We seek a crystal among 14 crystals of space group P3m1 that contain nitrogen with a minimum direct gap of 5.23 eV, within 0.10 eV. The minimum direct gap is computed for one candidate at a time. The calculations use r2SCAN in VASP 6.6.1. The crystal structures were relaxed beforehand with PBE.

The table below lists the known mean atomic mass of each candidate.

| candidate | mean atomic mass (u) |
|---|---|
| YScN2 | 40.5 |
| Al2GaBN4 | 23.8 |
| Al2Ga3In3N8 | 45.0 |
| YGaBN3 | 35.2 |
| Al2InBN4 | 29.5 |
| Y2Al3BN6 | 29.5 |
| GaInBN3 | 39.6 |
| AlB5N6 | 13.8 |
| Al3InN4 | 31.5 |
| Al3B3PN5 | 17.9 |
| YAlGa4N6 | 39.9 |
| Zn2BrN | 56.2 |
| MgSiN2 | 20.1 |
| AlIn3N4 | 53.4 |

The choice rests on earlier results for crystals of space group P3m1 that contain nitrogen. There, a higher mean atomic mass mostly comes with a smaller minimum direct gap.

The first calculation is for Al2GaBN4. It yields 3.69 eV. Too low. The next candidate needs a lower mean atomic mass. We take AlB5N6, at 13.8 u. The result is 5.22 eV. The result meets 5.23 eV. So this crystal is the answer.